Finding the biaxial strain in the (100) plane at which TiO2 (Pbca) reaches a given volume per atom

The question is at which biaxial strain in the (100) plane the volume per atom of TiO2 (Pbca) reaches 11.01 Å³, within 0.03 Å³. I answered it with rigid-ion Morse calculations in LAMMPS. The setup allows runs at -1.5, 0, +1.5 and +3 % and at no other settings.

I started at +3 %, which gives 11.21 Å³.

The value so far is too high. Since stretching a crystal usually gives it more volume, the next run was +1.5 %, which gave 11.01 Å³.

This lies within the tolerance of the target, which ends the search.